Reaching a target density for Ga4As3P (Amm2) by adjusting the share of Ga replaced by Al

Our task concerns Ga4As3P (Amm2). We look for the share of Ga replaced by Al at which its density is 4.579 g/cm³, within 0.100 g/cm³. The calculations use PET-OMAD-S and run in UPET 0.3.1. Only the following settings can be chosen for a run: 0, 12.5, 50, 87.5 and 100 %.

First we try 0 %. We obtain 5.039 g/cm³. The first run sat at one end of the range of settings, and its result came out too high. That leaves settings on one side only. The next run, at 12.5 %, gives 4.829 g/cm³. The direction was correct, but the step was too small. So we try 50 %. The result is 4.207 g/cm³. The settings 12.5 % and 50 % are neighbours. The target of 4.579 g/cm³ lies between their results. Neither result is within the tolerance, though. The closer one is 12.5 %, with 4.829 g/cm³. A straight line between the two results reaches the target at about 28 %.